Target Fermi velocity for TaNbN (P3m1): search over strain along [0001] under uniaxial stress

This search targets a Fermi velocity of 6.558 ×10⁵ m/s, within 0.008 ×10⁵ m/s, for TaNbN (P3m1), varying the strain along [0001] under uniaxial stress. All runs use PBEsol in GPAW. Runs can be performed at -1, -0.5, 0, +0.5 and +1 %, and at no other setting.

At +1 %, the first run yields 6.368 ×10⁵ m/s. The first run used the extreme setting at one end of the available range, and its value was already too low. Only settings on one side of it could therefore raise the value, and the next run used 0 %, which gave 6.494 ×10⁵ m/s.

Linear estimation from the last two runs places the target near -0.51 %. The closest available setting, -0.5 %, gives 6.533 ×10⁵ m/s. The linear estimate from the last two runs is about -0.82 %. The run is made at -1 %, the nearest available setting, and gives 6.553 ×10⁵ m/s. This is within the tolerance, and the search was stopped after four runs.